The thickness of a film with (0001) faces at which the band gap of GeO2 (P3_221) attains 2.895 eV, to within 0.040 eV, is to be determined. For this purpose, calculations are carried out with LDA using Quantum ESPRESSO. The settings open to calculation are restricted to 5.6, 7.5, 9.4 and 11.3 Å.

At 5.6 Å, the first run yields 2.115 eV.

The first run was made at the outermost setting available, and the value it gave lies below the target. Only settings on one side therefore remain, and the next run is made at 7.5 Å, which gives 2.897 eV.

This is within the tolerance, and the search ends.